Target: a volume per atom of 11.190 Å³ for MnCo (CsCl type), tolerance 0.008 Å³. Variable: strain along [001] under uniaxial stress. Calculations: PBEsol in VASP. Only the settings 0, +1.5, +3 and +4.5 % can be run.

The search starts at 0 %, which gives 11.080 Å³. Value so far: too low. Known behaviour: stretching a crystal usually gives it more volume. Next setting: +3 %, result 11.190 Å³. The target of 11.190 Å³ is met within tolerance, and the search stops here.